Screening crystals that contain strontium for a target band gap

For 15 crystals that contain strontium I look for a band gap of 1.21 eV, allowing 0.30 eV. The band gap is calculated in FLEUR MaX-R8.1 with PW91, one candidate after another. Before these calculations I relaxed the crystal structures with a different method, PBEsol.

The mean atomic mass of each candidate is already known and is listed below.

| candidate | structure | mean atomic mass (u) |
|---|---|---|
| SrF2 | fluorite | 42 |
| Sr3CaF8 | Pm-3m | 38 |
| SrCd2As2 | P-3m1 | 92 |
| Sr2CaPbO | P4/mmm | 88 |
| Sr2TiNbO6 | I4/m | 41 |
| SrMnBi2 | I4/mmm | 140 |
| SrMg2As2 | P-3m1 | 57 |
| SrLiIn3P4 | P-43m | 63 |
| SrPd2Ge2 | I4/mmm | 89 |
| Sr2HfSnO6 | Fm-3m | 57 |
| SrPbO2 | Pma2 | 82 |
| Sr2ZrOsO6 | P4/mmm | 55 |
| SrS | rock salt | 60 |
| Ba2SrZrTi2O9 | P-3m1 | 46 |
| Sr2ZrSnO6 | I4/m | 48 |

In earlier results for crystals that contain strontium, crystals with a higher mean atomic mass mostly had a smaller band gap. I rely on this when picking the next candidate.

A first calculation, for Sr2ZrSnO6, gives a band gap of 4.22 eV. To bring the value down I take SrPbO2, whose mean atomic mass of 82 u is higher. It yields 1.25 eV. This crystal fits 1.21 eV, and it ends the search after two runs.